A crystal with the target density among crystals of space group P6_3/mmc

Which of these 11 crystals of space group P6_3/mmc has a density of 3.2 g/cm³, within 0.3 g/cm³? I answered this with PBE calculations in VASP, one candidate after another.

Below are the candidates with their known mean atomic mass.

| candidate | mean atomic mass (u) |
|---|---|
| TaInS2 | 90.0 |
| NiAs | 66.8 |
| NiPtSi | 94.0 |
| HfNi3 | 88.6 |
| InNiAg | 93.8 |
| Sc2Al | 39.0 |
| YAuO2 | 79.5 |
| VB2 | 24.2 |
| CsCaBr3 | 82.5 |
| Na2CdSn | 69.3 |
| Li2Pt | 69.7 |

Earlier results for crystals of space group P6_3/mmc show that those with a higher mean atomic mass mostly have a higher density. I use this to guide the choice. I start with TaInS2, which gives 6.9 g/cm³. Too high, so I move to a lower mean atomic mass and pick NiAs (66.8 u). The result is 6.4 g/cm³. That is too high, so I take a crystal with a lower mean atomic mass: Sc2Al, with 39.0 u. It gives 3.0 g/cm³. This is the crystal I was looking for.